Setting the biaxial strain in the (0001) plane to reach a wanted volume per atom for AlInAsP (R3m)

The task: find the biaxial strain in the (0001) plane at which AlInAsP (R3m) has a volume per atom of 24.6 Å³, give or take 0.1 Å³. Each trial is an r2SCAN calculation run in VASP 6.6.1. For this exercise, a calculation can be done at 0, +1, +2 and +3 %, but not in between or beyond these values.

Run one is at 0 % and yields 24.2 Å³. The value so far is too low. Since stretching a crystal usually gives it more volume, the next setting should be +1 %. It gives 24.6 Å³. This is within the tolerance, so the search ends here.